This section looks for a crystal among 11 crystals of four elements whose formation energy is −2.255 eV/atom, give or take 0.100 eV/atom. Candidates are calculated one by one with PBE in ABINIT 10.8.3.

From earlier calculations, we have the following values of mean nearest-neighbour distance for the candidates.

| candidate | structure | mean nearest-neighbour distance (Å) |
|---|---|---|
| Ti4ZnGeC2 | P-6m2 | 2.2914 |
| Zr2HfSiO8 | Cmm2 | 1.9374 |
| Zr2TiSiO8 | I-4m2 | 1.7937 |
| In4SbAsP2 | Cm | 2.6264 |
| Li4H3BrO3 | P2_1/m | 1.4730 |
| LiMgVO4 | Cmcm | 1.8057 |
| KAlGeO4 | P6_3 | 1.9308 |
| ScAl2GaN4 | Cm | 1.9352 |
| Li2YScS4 | C2/m | 2.6109 |
| CaTi2PbO6 | Amm2 | 1.9656 |
| InBAsP | R3m | 2.1615 |

Looking at earlier results for crystals of four elements, a larger mean nearest-neighbour distance usually comes with a higher formation energy. The search makes use of this. Starting with Ti4ZnGeC2, the calculation gives −0.721 eV/atom. The last result is too high, which points to a crystal with a smaller mean nearest-neighbour distance. For LiMgVO4, with 1.8057 Å, we get −2.524 eV/atom. The last two results, joined by a straight line, suggest a mean nearest-neighbour distance of about 1.8782 Å. The closest remaining match is KAlGeO4, with 1.9308 Å, giving −2.248 eV/atom. That makes it the crystal the search was after, and it ends after three runs.